Biaxial strain in the (0001) plane needed for a chosen in-plane stress in ZnSnN2 (R3m)

Question: at which biaxial strain in the (0001) plane does the in-plane stress of ZnSnN2 (R3m) reach -5.4 GPa, within 0.7 GPa? We answer this with PBEsol calculations in VASP. Runs are only possible at -2, -1, +1 and +2 %.

Run 1 is at +1 % and gives 3.0 GPa. So far the result is too high. From physics, more stretching needs more tensile stress. The next setting is chosen on the side this points to. -1 % gives -3.2 GPa.

Drawing a straight line through the last two results gives about -1.7 %. The next run is at -2 %, the nearest option. The result is -6.7 GPa. The search ends without a match. The target, -5.4 GPa, falls between the results for the neighbouring settings -2 % and -1 %. Both miss it by more than the tolerance. -2 % comes closest, at -6.7 GPa. Interpolating linearly gives about -1.6 %.